Using PBE in GPAW 26.7.0, runs on InAs (wurtzite) are made at several values of biaxial strain in the (0001) plane until the density comes to 5.121 g/cm³, within 0.020 g/cm³. Calculations could be carried out only at the following settings: -3, -1.5, 0, +1.5 and +3 %.

The initial run at 0 % returned 5.356 g/cm³. It is known that stretching a crystal usually lowers its density. As the present value is too high, the search moved to +3 %, which gave 5.126 g/cm³. This result falls within the accepted tolerance around the target of 5.121 g/cm³. No further setting was tested.